The question is at which pressure the volume per atom of B6P (R-3m) reaches 8.60 Å³, within 0.01 Å³. I answered it with AM05 calculations in VASP. The set of possible settings is fixed: 0, 1.5, 3 and 6 GPa.

A first calculation at 6 GPa returns 8.43 Å³. So far the value is too low. The next setting follows from the fact that pressure lowers the volume per atom, which points to 3 GPa. Its result is 8.55 Å³. Drawing a straight line through the last two results gives roughly 1.8 GPa. The next run is at 1.5 GPa, the nearest available setting, and gives 8.61 Å³. The value is acceptably close to 8.60 Å³, so no further runs are needed.